# Search over number of layers for a target electron affinity in MoSe2 (P6_3/mmc)

We search for the number of layers at which the electron affinity of MoSe2 (P6_3/mmc) reaches 4.227 eV within 0.010 eV, using rVV10 calculations in Quantum ESPRESSO. The available settings are limited to 1, 2, 3 and 4 layers.

A first run at 3 layers gives a value of 4.304 eV. The result lies above the target, so we probe 2 layers to see which way the value moves. This run gives 4.224 eV. This value is within the tolerance, which ends the search.